# Finding the pressure that gives Zr (hcp) the wanted product of resistivity and mean free path

For Zr (hcp), we search for the pressure that gives a product of resistivity and mean free path of 14.32 ×10⁻¹⁶ Ω m², with a tolerance of 0.04 ×10⁻¹⁶ Ω m². The calculations use r2SCAN in the unnamed code. The available settings are 0, 2, 4 and 6 GPa. Nothing in between can be computed.

Our starting point is 0 GPa, with a result of 14.51 ×10⁻¹⁶ Ω m². The first run, at the outermost setting, gave a value that is too high. With that, the search can only move in one direction. Next comes 4 GPa, with a result of 14.08 ×10⁻¹⁶ Ω m². Fitting a straight line to the last two points gives about 1.8 GPa. The closest setting we can use is 2 GPa, with a result of 14.33 ×10⁻¹⁶ Ω m². This is within the tolerance of the target, so the search stops here.